This search covers 11 crystals of the NiAs type, and the aim is a Debye temperature of 162 K within 10 K. Candidates are calculated one by one with PET-MAD-S 1.6 in UPET 0.3.1. Listed below is the mean nearest-neighbour distance of every candidate, as obtained in earlier calculations.

```
candidate  mean nearest-neighbour distance (Å)
NbS                                      2.530
AlAs                                     2.631
AlCu                                     2.570
NaBr                                     3.011
InAs                                     2.858
ThBi                                     3.284
SiGe                                     2.608
AlN                                      2.032
TaC                                      2.275
ZnCu                                     2.571
GeSn                                     2.907
```

Guiding the choice is a trend seen in earlier results for crystals of the NiAs type, where a larger mean nearest-neighbour distance mostly goes with a lower Debye temperature.

First in line is NaBr, whose Debye temperature is 196 K. With the result too high, ThBi is chosen for its larger mean nearest-neighbour distance of 3.284 Å. It yields 161 K. This crystal is the one the search was looking for, found after two runs.